Search for the share of Sb replaced by As at which InSb (zinc blende) reaches a target lattice parameter a

For InSb (zinc blende), the share of Sb replaced by As is varied until the lattice parameter a comes within 0.02 Å of 6.64 Å, with each setting calculated in UPET 0.3.1 at the PET-OMat-S level. Runs are restricted to the settings 0, 25, 50, 75 and 100 %.

At 75 %, a value of 6.31 Å is obtained in the first run. The result is too low, and one run does not show which way the setting should be changed. A second run is therefore made at 50 %, giving 6.42 Å. From a linear estimate based on the last two results, the target is expected near 0 %. The closest setting that can be used is 0 %, where 6.63 Å is obtained. The target is met at 0 %, where the value is 6.63 Å. The search required three runs.